The task: among 10 crystals that contain aluminium, find one with a minimum direct gap of 1.600 eV, give or take 0.200 eV. Each candidate is calculated separately with LDA, using CP2K 2026.2. The atomic positions and cell shapes were taken from a relaxation with r2SCAN. To guide the choice, we use the mean atomic mass, which is known for all candidates:

```
candidate,structure,mean atomic mass (u)
Al2O3,Ia-3,20
AlGa2BN4,Pm,29
Sc2AlIn2N5,C2/m,42
AlHO2,Pa-3,15
Al6Sb5P,Pmm2,67
AlGa2InP4,P3m1,51
YAl2GaN4,C2/m,34
Al8SbAs7,Pm,54
Al2GaInSb4,Cm,91
Sc5AlN6,R32,28
```

Earlier results for crystals that contain aluminium show that those with a higher mean atomic mass mostly have a smaller minimum direct gap. We use this to guide the choice.

As a first try we take Al2O3. The calculated minimum direct gap is 5.492 eV. Since the result exceeds the target, the next candidate has a higher mean atomic mass. This is Al8SbAs7 (54 u), which gives 1.163 eV. A linear estimate from the last two results suggests a mean atomic mass of roughly 51 u. We take AlGa2InP4, whose mean atomic mass of 51 u is nearest, and get 0.897 eV. This time the rule of thumb failed: AlGa2InP4 took us further from the target. The mean atomic mass alone does not decide the outcome. Since the result is too low, Sc2AlIn2N5 comes next. Its mean atomic mass of 42 u is lower. The calculation gives 1.537 eV. This crystal meets the target, and we have found it after four runs.